I searched 11 crystals of space group P-3m1 for a band gap of 3.37 eV, with a tolerance of 0.20 eV, calculating one candidate at a time with HSEsol in the unnamed code. Before these calculations, the geometries had already been relaxed with PBE.

These are the candidates and their mean atomic mass, which I already had.

| candidate | mean atomic mass (u) |
|---|---|
| AlGaCu2O4 | 35.97 |
| SiGe2 | 57.78 |
| HfSiO4 | 45.10 |
| Mg2PbSe2S | 74.30 |
| Zn2NiO3 | 39.57 |
| Mn2NiO3 | 36.09 |
| Li2BrCl | 32.31 |
| Zr2HfO6 | 50.77 |
| Sc2InN3 | 41.13 |
| Zr2TiO6 | 36.26 |
| MgPb2Te2Se | 128.81 |

In earlier results for crystals of space group P-3m1, the ones with a higher mean atomic mass mostly had a smaller band gap, which is what I used here.

I began with Zn2NiO3. Its band gap comes out at 2.70 eV. To bring the value up, Li2BrCl is chosen for its lower mean atomic mass (32.31 u). Result: 6.05 eV. The straight line through the last two points hits the target around a mean atomic mass of 38.12 u. Zr2TiO6 is closest among the rest, with 36.26 u, and gives 3.40 eV. That matches 3.37 eV, so this is the crystal I was after, found in three runs.